**Locating a prescribed band gap within crystals that contain hafnium**

Which of 14 crystals that contain hafnium has a band gap of 1.9 eV, within 0.2 eV? The band gap is calculated for one candidate at a time with HSE06 in VASP. A separate relaxation with PBEsol supplied the crystal structures. The following table gives the known mean atomic mass of each candidate.

```
candidate	structure	mean atomic mass (u)
ZrHfSiGeS2	Pmm2	72.4
BaSrHf2O6	Amm2	67.8
Hf2SN2	Immm	83.4
HfSiGeSnO8	P2	43.8
HfSiTe	P4/nmm	111.4
ZrHfSnSe6	P3m1	95.8
SrCaHfTiO6	Pmm2	45.0
ZrHfTiSiO8	Imm2	39.5
RbHf2InO6	P4/mmm	65.3
HfSiO4	Cmmm	45.1
ZrHfTeSeS2	C2	90.1
Zr2HfSnO8	P-1	50.6
CaHfSnPbO6	F-43m	64.0
Zr2HfTiO8	C222	44.7
```

Among crystals that contain hafnium, a higher mean atomic mass has in earlier results mostly gone together with a smaller band gap. The search draws on this tendency. A first calculation for Zr2HfSnO8 gives a band gap of 4.3 eV. Too high a result points to a crystal with a higher mean atomic mass. The choice is Hf2SN2, with 83.4 u. It yields 3.2 eV. This is too high, so a crystal with a higher mean atomic mass comes next. It is ZrHfSnSe6, with a mean atomic mass of 95.8 u, and it gives 0.0 eV. A linear estimate gives a mean atomic mass of about 88.4 u for the target. Of the candidates left, ZrHfTeSeS2 lies closest, at 90.1 u. It gives 1.9 eV. This lies within the tolerance. This crystal is the one that was sought.